Finding the biaxial strain in the (100) plane at which Zn2CdS3 (Imm2) reaches a target mean nearest-neighbour distance

The question is at which biaxial strain in the (100) plane the mean nearest-neighbour distance of Zn2CdS3 (Imm2) reaches 2.383 Å, within 0.001 Å. This can be answered with calculations using PBE in VASP. The set of settings is fixed at -0.5, 0, +0.5 and +1 %, and runs outside that set are not possible.

At +1 % the result is 2.403 Å. So far the result is too high, and because stretching a crystal usually moves its atoms apart, the search moves to 0 %. That run gives 2.389 Å. From a straight line through the two most recent results, the target should be at about -0.43 %. The run at -0.5 %, as close as possible to that, gives 2.383 Å. This result is close enough to 2.383 Å, and the search ends after three runs.